Selecting among crystals with the rock-salt structure by lattice parameter a

This section identifies which of 11 crystals with the rock-salt structure reaches a lattice parameter a of 6.072 Å to within 0.070 Å. Each candidate is calculated in turn with PET-OMAD-S in UPET 0.3.1. The mean atomic mass, known beforehand for all candidates, is given in the table below.

| candidate | mean atomic mass (u) |
|---|---|
| LaSe | 109 |
| ZnS | 49 |
| YBi | 149 |
| InSb | 118 |
| YN | 51 |
| InS | 73 |
| CdS | 72 |
| TlI | 166 |
| BaTe | 132 |
| SnSe | 99 |
| HgS | 116 |

Earlier results for crystals with the rock-salt structure show that those with a higher mean atomic mass mostly have a larger lattice parameter a. This guides the choice of candidates.

For YBi, the first candidate, the lattice parameter a comes out as 6.236 Å.

To lower the result, we select BaTe, with a lower mean atomic mass of 132 u. Its value is 6.945 Å.

The result for BaTe does not follow the expected trend and moves away from the target. The mean atomic mass is therefore not the sole influence, and further candidates are calculated. Since the result exceeds the target, the next candidate has a lower mean atomic mass. This is InS (73 u), which gives 5.601 Å.

A straight line through the two most recent results meets the target at a mean atomic mass near 94 u. The nearest remaining candidate, SnSe with 99 u, gives 5.946 Å.

Linear estimation from the last two results points to a mean atomic mass of about 108 u. We take LaSe, whose mean atomic mass of 109 u is the closest available, and obtain 6.020 Å.

This matches the target of 6.072 Å, so the search ends with this crystal.